# Finding the strain along [010] under uniaxial stress at which Zr3Ti3C2N4 (Pmm2) reaches the wanted density

The question is at which strain along [010] under uniaxial stress the density of Zr3Ti3C2N4 (Pmm2) reaches 6.38 g/cm³, within 0.01 g/cm³. I answer it with PBEsol calculations in Quantum ESPRESSO 7.5. I can run the calculations at -2.4, -1.2, 0, +1.2 and +2.4 % and at no other settings.

My first run is at 0 %. It gives 6.33 g/cm³.

At this point the result is too low, and stretching a crystal usually lowers its density. That points to -1.2 %, and the run there gives 6.38 g/cm³.

It falls within the tolerance, which ends the search after two runs.